## Finding the biaxial strain in the (001) plane that sets the in-plane stress of Na5I2Cl3 (C2/m)

This search looks for the biaxial strain in the (001) plane at which Na5I2Cl3 (C2/m) has an in-plane stress of −0.17 GPa, within 0.04 GPa. Each run uses PBE in GPAW. Runs are available only at -1, -0.5, +0.5 and +1 %.

Run one is at +1 % and gives 0.34 GPa. The last result was too high. The next setting was chosen on the side indicated by a known effect. That effect is that more stretching needs more tensile stress. With +0.5 %, the value is 0.18 GPa. A straight line through the last two runs reaches the target at about −0.59 %. The nearest available setting is −0.5 %. It gives −0.18 GPa. The search finished after three runs. The last result is within the tolerance.